### Matching a desired electron affinity among films that contain selenium

Which of 10 films that contain selenium has an electron affinity of 3.16 eV, within 0.10 eV? To find out, the electron affinity is calculated with r2SCAN in GPAW, one candidate at a time.

For every candidate, the mean nearest-neighbour distance is known from previous calculations, as the following table shows.

| candidate | crystal structure | film | mean nearest-neighbour distance (Å) |
|---|---|---|---|
| TlCuSe2(110) | I-42d | 4.1 Å | 2.40 |
| MgSe(001) | rock salt | 8.2 Å | 2.68 |
| Ga2SeS(110) | Pmn2_1 | 10.4 Å | 2.34 |
| InAgSe2(11-20) | P3m1 | 8.6 Å | 2.56 |
| ZnSe(10-10) | wurtzite | 10.4 Å | 2.39 |
| CaSe(110) | rock salt | 8.3 Å | 2.86 |
| InCuSe2(110) | I-42d | 8.2 Å | 2.42 |
| SrMgSe2(110) | P4/mmm | 8.9 Å | 2.81 |
| Na4SeS(101) | P4/mmm | 15.3 Å | 2.84 |
| Cd2SeS(100) | Pmn2_1 | 6.3 Å | 2.52 |

Earlier results for films that contain selenium offer a useful guide: among them, a larger mean nearest-neighbour distance mostly goes with a smaller electron affinity. That pattern shapes the choice of which candidate to try.

The search starts with Ga2SeS(110), which gives 4.10 eV. Since the value is above the target, the search moves to a crystal with a larger mean nearest-neighbour distance, namely Cd2SeS(100) (2.52 Å), which gives 3.98 eV. Being too high, the result points towards a larger mean nearest-neighbour distance, so MgSe(001) is tried next. Its mean nearest-neighbour distance is 2.68 Å, and it yields 3.06 eV. That falls inside the tolerance, so this is the crystal the search set out to find.